The question addressed was at which pressure the minimum direct gap of ZnAu2SiS4 (I-42m) attains 1.38 eV, within 0.01 eV. It was answered by HSE06@PBE calculations performed with GPAW 26.7.0. Structural relaxation had been performed with r2SCAN before the calculations reported here. The accessible settings are restricted to 0, 2, 4 and 6 GPa, and no runs are possible at any other value.

At 0 GPa, a value of 1.29 eV was obtained in the first run. A value below the target was obtained in the first run, which used a setting at one end of the range. The search is therefore continued on the one remaining side, with 4 GPa. The result is 1.46 eV.

According to a straight line through the last two runs, the target lies at about 2.1 GPa. The closest setting available, 2 GPa, gave 1.38 eV. This lies within the tolerance, and the search is ended.